This part of the work searches over pressure for KLaZr2O6 (P4/mmm) until its lattice parameter a matches 4.123 Å to within 0.004 Å, using PBE calculations in SIESTA 5.4.2. For now, the set of settings we can run is limited to 0, 2.5, 5 and 10 GPa.

We started at 0 GPa and got 4.147 Å.

Our current value is too high, and pressure usually shortens the lattice parameters. That tells us which side to search, so the next setting was 5 GPa, giving 4.102 Å.

Drawing a straight line through the last two results puts the target near 2.7 GPa. We ran the closest available setting, 2.5 GPa, and got 4.124 Å.

That result falls inside the tolerance, which completes the search.